Locating the wanted effective hole mass among crystals of four elements

Which of 15 crystals of four elements has an effective hole mass of 0.52 mₑ, within 0.06 mₑ? Candidates are calculated one at a time with PBEsol in Quantum ESPRESSO 7.5. Each candidate's minimum direct gap, as obtained in earlier calculations, is given here.

```json
[
  {"candidate": "SiGeAs2O", "structure": "Cc", "minimum direct gap (eV)": 0.966},
  {"candidate": "Sr2HfTiO6", "structure": "P4/m", "minimum direct gap (eV)": 2.727},
  {"candidate": "SrHf2PbO6", "structure": "Amm2", "minimum direct gap (eV)": 3.532},
  {"candidate": "Zn2AlGa3O8", "structure": "R-3m", "minimum direct gap (eV)": 2.958},
  {"candidate": "Al2GaSb2P", "structure": "Cm", "minimum direct gap (eV)": 0.842},
  {"candidate": "TiSnPb2S6", "structure": "Amm2", "minimum direct gap (eV)": 1.287},
  {"candidate": "HfZn2SiO6", "structure": "R3", "minimum direct gap (eV)": 3.673},
  {"candidate": "LaYH6O6", "structure": "P-6", "minimum direct gap (eV)": 3.696},
  {"candidate": "Sc2AlGaN4", "structure": "Imm2", "minimum direct gap (eV)": 0.691},
  {"candidate": "Y2TaNbO8", "structure": "P2", "minimum direct gap (eV)": 3.820},
  {"candidate": "Zn3Be2SeS4", "structure": "R3m", "minimum direct gap (eV)": 2.698},
  {"candidate": "Al2GeSnO6", "structure": "R3", "minimum direct gap (eV)": 1.925},
  {"candidate": "Na3As2PI2", "structure": "Fmm2", "minimum direct gap (eV)": 1.128},
  {"candidate": "Si2GeSnO8", "structure": "Cmm2", "minimum direct gap (eV)": 2.427},
  {"candidate": "Li2TiSiO5", "structure": "P4/nmm", "minimum direct gap (eV)": 3.691}
]
```

Earlier results for crystals of four elements indicate that those with a larger minimum direct gap mostly have a larger effective hole mass, and the search uses this.

Starting with TiSnPb2S6, the result is 1.46 mₑ.

This is too high, so the next candidate has a smaller minimum direct gap: Sc2AlGaN4, with 0.691 eV. It gives 0.34 mₑ.

The last two results give a linear estimate of about 0.787 eV for the minimum direct gap, so Al2GaSb2P, at 0.842 eV, is next. It gives 0.17 mₑ.

Al2GaSb2P runs against the heuristic: its result lies further from the target. Other factors than minimum direct gap matter, so the search continues. To raise the result, Na3As2PI2 is tried, with a larger minimum direct gap of 1.128 eV. It gives 0.83 mₑ.

The linear estimate from the last two results is a minimum direct gap of about 0.994 eV. The closest candidate left is SiGeAs2O, at 0.966 eV, which gives 0.51 mₑ.

This crystal is the match, found after five runs.